Question: which of these 9 crystals of space group Fmm2 that contain oxygen reaches a band gap of 4.3 eV, within 0.1 eV? I answer it by calculating candidates one by one with PBEsol in GPAW.

The table below shows the formation energy for every candidate, taken from earlier calculations.

| candidate | formation energy (eV/atom) |
|---|---|
| BaZrHfSnO6 | -2.949 |
| La3GeN3O2 | -1.874 |
| HfSi3O8 | -2.849 |
| Si3SnO8 | -2.363 |
| Hf3SnO8 | -3.057 |
| Y3GeN3O2 | -1.961 |
| Al4TeSeO2 | -0.892 |
| Si3GeO8 | -2.431 |
| Lu3GeN3O2 | -1.865 |

Earlier results for crystals of space group Fmm2 that contain oxygen show that those with a higher formation energy mostly have a smaller band gap. I use this to choose the next candidate.

1. First I calculate Lu3GeN3O2: 2.5 eV.
2. Since that falls short, I pick HfSi3O8, with the lower formation energy of -2.849 eV/atom. Its result is 4.9 eV.
3. The straight line through the last two results crosses the target at a formation energy of about -2.603 eV/atom. I therefore calculate Si3GeO8 (-2.431 eV/atom), which gives 4.8 eV.
4. To bring the value down I need a higher formation energy, so I calculate Si3SnO8 (-2.363 eV/atom) and find 3.5 eV.

Result of the search: none. With the rule I applied and the values obtained in four runs, the wanted formation energy should be between -2.431 eV/atom and -2.363 eV/atom. I checked the untried candidates, and none of them has a formation energy in that range. The nearest of the computed results belongs to Si3GeO8, at 4.8 eV.